Tuning the mean nearest-neighbour distance of Re2WSnTe8 (Pm) by pressure

Using PBE+D3(BJ) in VASP 6.6.1, we looked for the pressure at which the mean nearest-neighbour distance of Re2WSnTe8 (Pm) comes to 2.7463 Å, allowing a deviation of 0.0010 Å. The available runs are restricted to 0, 2, 4, 6 and 8 GPa, and intermediate settings were not computed.

Starting at 0 GPa, we obtain 2.7499 Å.

So far the result is too high. Because pressure usually brings the atoms closer together, the search continued with 2 GPa and obtained 2.7463 Å.

This lies within the tolerance around the target of 2.7463 Å, so the search ends after two runs.